### Films with (11-20) faces with a given electron affinity

Among 10 films with (11-20) faces, one with an electron affinity of 4.3 eV within 0.1 eV is sought. HSE06@PBE calculations in GPAW treat one candidate at a time. Structures used here come from an earlier relaxation with r2SCAN. Earlier calculations provide the band gap for all candidates, as shown here.

| candidate | crystal structure | film | band gap (eV) |
|---|---|---|---|
| LuYO3(11-20) | P3m1 | 3.6 Å | 4.265 |
| GeSnTeSe(11-20) | R3m | 10.5 Å | 0.864 |
| RbYS2(11-20) | R-3m | 8.2 Å | 3.607 |
| Ca2TeSe(11-20) | R3m | 9.5 Å | 3.204 |
| AlIn2Sb3(11-20) | P3m1 | 6.8 Å | 0.711 |
| MgHfIn2O6(11-20) | P-3m1 | 7.0 Å | 3.371 |
| AlGa4As5(11-20) | R3m | 6.0 Å | 0.876 |
| AlInSbP(11-20) | P3m1 | 8.5 Å | 1.848 |
| InAlSb2(11-20) | R3m | 9.0 Å | 1.352 |
| Zn2TeS(11-20) | R3m | 8.1 Å | 2.700 |

The candidates are films with (11-20) faces. Earlier results for films with (11-20) faces indicate that a larger band gap mostly comes with a smaller electron affinity, and this guides which candidate is tried.

The search begins with MgHfIn2O6(11-20), whose electron affinity comes out at 3.7 eV. The result falls short of the target. Next is Zn2TeS(11-20), whose band gap is smaller at 2.700 eV, and it gives 3.3 eV. Contrary to the rule of thumb, Zn2TeS(11-20) moves the result away from the target, which shows that the band gap is not the only factor. The search continues. The next candidate, InAlSb2(11-20), has a smaller band gap of 1.352 eV and gives 3.7 eV. The next candidate, AlIn2Sb3(11-20), has a smaller band gap of 0.711 eV and gives 4.3 eV. This matches the target of 4.3 eV within the tolerance, so the crystal is the one looked for.